## Matching a required minimum direct gap within a set of crystals that contain aluminium

We are looking for a minimum direct gap of 2.40 eV, within 0.08 eV, among 11 crystals that contain aluminium. The minimum direct gap is calculated for one crystal at a time, with PBEsol in GPAW. The table below gives the mean atomic mass of each candidate, which is known beforehand.

\begin{tabular}{lrr}
\hline
candidate & structure & mean atomic mass (u) \\
\hline
AlGa5As2P4 & P3m1 & 54.1 \\
AlInTeC & R3m & 70.4 \\
Al8Sb4AsP3 & R3m & 54.4 \\
AlB3As4 & P-43m & 44.9 \\
Al5BN6 & R3 & 19.1 \\
ZnAl4SnO8 & C2/m & 30.0 \\
Al5InN6 & Cm & 27.8 \\
Al5GaAs6 & Pm & 54.5 \\
TiNbAlO6 & P4\_2nm & 29.3 \\
LaAl2InO6 & R32 & 40.4 \\
TaAlGe2O6 & Fm-3m & 44.9 \\
\hline
\end{tabular}

This trend holds for crystals that contain aluminium in earlier results: a higher mean atomic mass mostly comes with a smaller minimum direct gap. It helps us decide which candidate to try.

Starting with Al5GaAs6, we get 1.37 eV.

This is too low, so a crystal with a lower mean atomic mass is chosen next: LaAl2InO6, with a mean atomic mass of 40.4 u. It gives 2.00 eV.

The last two results define a straight line that meets the target at a mean atomic mass of around 31.4 u. The nearest remaining crystal is ZnAl4SnO8 (30.0 u), which gives 1.37 eV.

The value for ZnAl4SnO8 went the wrong way. This shows that the mean atomic mass is only a rough guide. Being below the target, the result points to a lower mean atomic mass. For Al5InN6 (mean atomic mass 27.8 u), the calculation gave 2.46 eV.

So this crystal is the one we were looking for.